Which of the crystals that contain antimony has the wanted effective hole mass

There are 12 crystals that contain antimony to choose from. We want one whose effective hole mass is 3.833 mₑ, to within 0.020 mₑ. The effective hole mass is calculated for each candidate in turn, with the unnamed plane-wave code at the r2SCAN+rVV10 level.

For each candidate, the band gap is known from earlier calculations. The table lists these values.

\begin{tabular}{lrr}
\hline
candidate & structure & band gap (eV) \\
\hline
YNiSb & half-Heusler & 0.40 \\
SiSbTe3 & R-3 & 0.72 \\
GeBiSbTe4 & R-3m & 0.58 \\
SnBiSbTe4 & R3m & 0.54 \\
SrBiSbO6 & P312 & 2.29 \\
In6SbAs2P3 & P31m & 0.31 \\
Ga2GeSb2S7 & P3m1 & 0.50 \\
ScGe2SbTe5 & P3m1 & 0.40 \\
Al3SbAsP & Imm2 & 1.36 \\
LuYNi2Sb2 & P-4m2 & 0.34 \\
Bi4Sb2Te8S & C2/m & 0.42 \\
BiSbTe3 & R3m & 0.49 \\
\hline
\end{tabular}

Among crystals that contain antimony, a larger band gap mostly goes with a larger effective hole mass. This comes from earlier results. It helps us pick the next candidate.

1. For Bi4Sb2Te8S, the first candidate, we get 0.160 mₑ.
2. Since the value is too low, we look for a larger band gap. SrBiSbO6 has 2.29 eV. It gives 3.829 mₑ.

This is the crystal the search was after. It took two runs to find it.